Calculations with MVS in VASP 6.6.1 are used to find the biaxial strain in the (0001) plane at which the minimum direct gap of GaBN2 (P3m1) comes to 3.95 eV, within 0.01 eV. The crystal structures had been relaxed with PBEsol before these calculations. Runs are possible at -2, -1, 0, +1 and +2 %, and not at any setting in between.

The search starts at -2 %, with a result of 3.64 eV. The first run used a setting at one end of the available range, and its result was too low. Only settings on one side of it remain, so the next run uses -1 %, which gives 3.78 eV. A linear estimate from the last two results places the target near +0.2 %, so the next run is at 0 %, the closest setting. It gives 3.88 eV. A straight line through the last two runs reaches the target at about +0.7 %. The nearest available setting is +1 %, which gives 3.95 eV. The target, 3.95 eV, is reached within the tolerance, so the search ends.

The table below lists every run described above, in the order in which it was made.

\begin{tabular}{lr}
\hline
strain (\%) & minimum direct gap (eV) \\
\hline
-2 & 3.64 \\
-1 & 3.78 \\
0 & 3.88 \\
1 & 3.95 \\
\hline
\end{tabular}